### Screening crystals of space group Amm2 for a target band gap

We are looking for a crystal with a band gap of 0.581 eV, give or take 0.060 eV, among 8 crystals of space group Amm2. Each candidate is calculated in turn with LDA, using CP2K 2026.2. The crystal structures had been relaxed beforehand with PBE+D3(BJ).

The mean atomic mass of every candidate is already known and is listed below.

```json
[
  {"candidate": "AlBP2", "mean atomic mass (u)": 24.9},
  {"candidate": "Ga2PN", "mean atomic mass (u)": 46.1},
  {"candidate": "InB7N8", "mean atomic mass (u)": 18.9},
  {"candidate": "ScB5P6", "mean atomic mass (u)": 23.7},
  {"candidate": "ScB7N8", "mean atomic mass (u)": 14.5},
  {"candidate": "AlBAs2", "mean atomic mass (u)": 46.9},
  {"candidate": "In2B4P3N3", "mean atomic mass (u)": 34.0},
  {"candidate": "AlBN2", "mean atomic mass (u)": 16.5}
]
```

Among crystals of space group Amm2, a higher mean atomic mass has mostly gone with a smaller band gap in earlier results. The search uses this as a guide.

The first candidate is Ga2PN, and its band gap comes out as 0.000 eV. The value falls short, so we pick In2B4P3N3, with a lower mean atomic mass of 34.0 u. Result: 0.557 eV. This crystal meets the target of 0.581 eV, so no further candidates need checking.